## Finding the thickness of a hydrogen-capped film with (111) faces that gives Ge (diamond) a chosen minimum direct gap

The thickness of a hydrogen-capped film with (111) faces is varied until the minimum direct gap of Ge (diamond) comes to 0.31 eV, within 0.02 eV. The runs use PBEsol in VASP. The search is limited to the settings 6.6, 9.8, 13.1 and 16.4 Å, since runs are possible there and nowhere else.

The search starts at 9.8 Å. The result is 0.43 eV. That is too high. One run does not show which way to go, so a second run is made at 13.1 Å. It gives 0.32 eV. This is within the tolerance. The search is complete.